A band gap of 1.859 eV, within 0.090 eV, is to be found among 11 crystals that contain lead. Calculations with LDA in GPAW are carried out for one candidate at a time. Prior to these calculations, the structures had been relaxed with r2SCAN. The mean atomic mass of each candidate is already known and is listed in the table below.

| candidate | mean atomic mass (u) |
|---|---|
| SrTi2PbO6 (P4/mmm) | 48.65 |
| Hg5PbSe3S3 (Cm) | 128.60 |
| PbSe2 (Fd-3m) | 121.71 |
| HfTiPb2O6 (P4mm) | 73.68 |
| GePb2C (R3m) | 124.76 |
| Pd8SiPb3 (P-6m2) | 125.09 |
| SiPbP2 (I-42d) | 74.31 |
| Ba2ZrPbO6 (I4/m) | 66.91 |
| Hf2TiSnPb4O12 (I4mm) | 77.22 |
| Ba2TiPbO6 (Amm2) | 62.57 |
| Sn8Pb2Te5Se5 (Cm) | 119.85 |

The selection makes use of the observation, from earlier results for crystals that contain lead, that a higher mean atomic mass is mostly accompanied by a smaller band gap.

For the first candidate, GePb2C, the calculation gives 0.000 eV. To raise the result, a crystal with a lower mean atomic mass is required, and SiPbP2, with 74.31 u, is selected. It gives 0.000 eV. This result is too low, so a crystal with a lower mean atomic mass is taken next: SrTi2PbO6, with a mean atomic mass of 48.65 u. It gives 1.853 eV. The result lies within the tolerance of the target, so this is the crystal that was looked for, and the search is concluded after three runs.